Which of the 9 crystals with the rock-salt structure reaches a lattice parameter a of 4.71 Å, within 0.07 Å? We answer this by calculating candidates one at a time with BLYP+D3(BJ) in VASP 6.6.1.

Below is the mean atomic mass of each candidate, which is available before any of the new calculations.

| candidate | mean atomic mass (u) |
|---|---|
| InAs | 94.9 |
| ZrC | 51.6 |
| CdO | 64.2 |
| MgS | 28.2 |
| CdS | 72.2 |
| CdSe | 95.7 |
| VH | 26.0 |
| YSb | 105.3 |
| TiH | 24.4 |

Among crystals with the rock-salt structure, a higher mean atomic mass has mostly gone together with a larger lattice parameter a in earlier results. That trend helps decide which candidate to try next.

1. For the first candidate, TiH, the result is 4.07 Å.
2. This falls short of the target. A candidate with a higher mean atomic mass is needed, and ZrC, with a mean atomic mass of 51.6 u, gives 4.68 Å.

That matches the target of 4.71 Å within the tolerance, and the search ends after two runs.